Task: which of 8 crystals of space group C2 has a band gap of 4.4 eV, within 0.2 eV? We calculate the band gap with optB86b-vdW in VASP, one candidate at a time. Structure relaxation was a separate step. It used another method, PBE.

The mean atomic mass of each candidate is already known. It is listed below.

```
candidate   mean atomic mass (u)
Pb6Te3Se2S                151.33
Cd6Te3Se2S                103.94
HfTiSi2Ge2                 71.30
Nb2S5                      49.44
Si2GeCO8                   22.40
SiGeO4                     27.45
Ge2SnO6                    40.00
TiTaSi2Ge2                 71.71
```

This rule holds for crystals of space group C2 in earlier results: if the mean atomic mass is higher, the band gap is mostly smaller. It guides the search. Candidate 1 is Cd6Te3Se2S. We get a band gap of 0.0 eV. The result is too low, so we go to a lower mean atomic mass. The next candidate is SiGeO4 (mean atomic mass 27.45 u). We get 4.1 eV. Too low. We move to a lower mean atomic mass and choose Si2GeCO8, whose mean atomic mass is 22.40 u. The result is 4.5 eV. This matches the target of 4.4 eV. The search ends here.